## Search for a specified band gap among crystals that contain scandium

Calculations with LDA in GPAW are used to search 11 crystals that contain scandium for a band gap of 1.97 eV, within 0.20 eV. One candidate is calculated at a time. Prior to these calculations, all structures were relaxed with PBEsol. The mean atomic masses of the candidates are known beforehand and are tabulated below.

```
candidate           mean atomic mass (u)
Y2ScAlO6 (R-3)                      34.6
La2ScIn9 (P-3m1)                   113.0
ScTaO4 (P2/c)                       48.3
ScInCu2O4 (C2/m)                    43.9
ScGa3O6 (R3)                        35.0
Sc2O3 (P-3m1)                       27.6
RbScO2 (R-3m)                       40.6
Cs2ScAsSe (P-6m2)                   92.9
Cs2ScAgCl6 (Fm-3m)                  63.1
ScBO3 (R-3c)                        20.8
ScGaCu2O4 (P-3m1)                   38.2
```

The selection relies on a trend seen in earlier results for crystals that contain scandium: those with a higher mean atomic mass mostly have a smaller band gap.

The first candidate is La2ScIn9, whose band gap comes out as 0.00 eV. With the result too low, a candidate with a lower mean atomic mass is selected, namely Cs2ScAsSe at 92.9 u. It yields 0.00 eV. The result lies below the target, so Cs2ScAgCl6 is taken next because of its lower mean atomic mass of 63.1 u. It gives 3.08 eV. After three runs, no untried candidate lies within the expected range of mean atomic mass, which runs from 63.1 u to 92.9 u. The nearest value recorded was 3.08 eV, for Cs2ScAgCl6. The search therefore ends here without a result.